Determination of the strain along [001] under uniaxial stress that yields a target Fermi velocity in LaC2 (I4/mmm)

The aim is to identify the strain along [001] under uniaxial stress for which LaC2 (I4/mmm) exhibits a Fermi velocity of 7.38 ×10⁵ m/s within 0.01 ×10⁵ m/s. The calculations employ PBEsol as implemented in GPAW 26.7.0. In the present work, only the settings -0.8, 0, +0.8 and +1.6 % were accessible to calculation.

A first calculation is made at 0 %, giving 7.46 ×10⁵ m/s. The value lies above the target. To establish the direction of change, a second run at +0.8 % is made, giving 7.39 ×10⁵ m/s. This value lies within the tolerance, and the search therefore ends after two runs.